### How the biaxial strain in the (110) plane can bring Ca3Pb (Cu3Au type) to a wanted in-plane stress

To find out at which biaxial strain in the (110) plane the in-plane stress of Ca3Pb (Cu3Au type) equals -0.671 GPa to within 0.200 GPa, a series of r2SCAN calculations was run in VASP 6.6.1. Only the settings -2, -1, +1 and +2 % were available for the runs.

At -2 %, the first calculation gives -1.645 GPa. Physics gives a clear hint here: more stretching needs more tensile stress. With the value too low, the next setting to try was -1 %, and it produced -0.792 GPa. As this falls within the allowed deviation from -0.671 GPa, the search stopped here, having taken two runs in total.